The question here is at which biaxial strain in the (0001) plane the minimum optical phonon frequency of MgSiO3 (R-3) reaches 279.8 cm⁻¹, to within 1.0 cm⁻¹. We answer it with PBEsol calculations in the unnamed code. We can run calculations at -1.5, 0, +1.5 and +3 % and at no other settings.

At −1.5 %, the first value obtained is 285.9 cm⁻¹.

The first run used the setting at one end of the range, and its value came out too high. That leaves only the settings on one side, so +1.5 % is tried next. It gives 272.7 cm⁻¹.

Drawing a straight line through the last two results puts the target at roughly −0.1 %. We therefore run at 0 %, the closest setting available, and get 279.3 cm⁻¹.

This meets the target of 279.8 cm⁻¹ within the tolerance, so no further runs are needed.